To find the biaxial strain in the (001) plane at which ReW3Se6S2 (Pm) has a density of 9.22 g/cm³, within 0.01 g/cm³, a series of PBE+D3(BJ) calculations was run in GPAW. Only the settings 0, +0.5, +1 and +1.5 % were available for the runs.

We start at 0 %, where the calculation yields 9.28 g/cm³.

At this point the result is too high. It is known that stretching a crystal usually lowers its density. This points the search toward +1 %, where the value is 9.15 g/cm³.

A straight line through the last two runs reaches the target at about +0.46 %. The nearest available setting is +0.5 %, which gives 9.22 g/cm³.

This meets the target of 9.22 g/cm³: at +0.5 %, the value is 9.22 g/cm³, reached after three runs.